Calculations with PBEsol in VASP 6.6.1 were used to determine at which biaxial strain in the (001) plane the mean nearest-neighbour distance of Lu2MgS4 (spinel) came to 2.5253 Å, within 0.0010 Å. Only the settings 0, +1.2, +2.4 and +3.6 % were available for the runs.

A first run was made at 0 % and gave 2.5180 Å. The value so far was too low. Since stretching a crystal usually moves its atoms apart, the next run used +2.4 %, which gave 2.5320 Å. A linear estimate from the last two runs put the target at about +1.3 %, so the next run was made at the nearest available setting, +1.2 %. It gave 2.5248 Å. Since this fell within the tolerance, the search stopped after three runs.